# A search over biaxial strain in the (0001) plane for a target density of Bi3Te2S (P-3m1)

Using PBE+D3(BJ) in VASP, we look for the biaxial strain in the (0001) plane at which the density of Bi3Te2S (P-3m1) comes to 8.21 g/cm³, with a tolerance of 0.01 g/cm³. The calculations are possible at -2.4, -1.6, -0.8 and 0 % and at no other setting.

We begin with a run at 0 %, which gives 8.10 g/cm³.

So far the result is too low. We know that stretching a crystal usually lowers its density. This points to -1.6 %, which yields 8.21 g/cm³.

The search stops here, with two runs in total, because this value matches 8.21 g/cm³ closely enough.